The aim here is to find the biaxial strain in the (11-20) plane for which Al4Ag (P-6m2) has an in-plane stress of 1.91 GPa, within 0.30 GPa, using PBEsol calculations in GPAW. Runs are limited to -2, -1, +1 and +2 %, and no intermediate settings are available.

The first run, at −2 %, gives −3.19 GPa. Physically, more stretching needs more tensile stress. As the value so far is too low, the next run was made with −1 %, which yields −1.57 GPa. A straight line through the last two runs reaches the target at about +1.1 %. The nearest available setting is +1 %, which gives 0.58 GPa. From the last two runs, a linear estimate puts the target at roughly +2.2 %. The run at +2 %, the nearest available setting, gives 1.87 GPa. This agrees with the target of 1.91 GPa within the tolerance, and the search ends after four runs.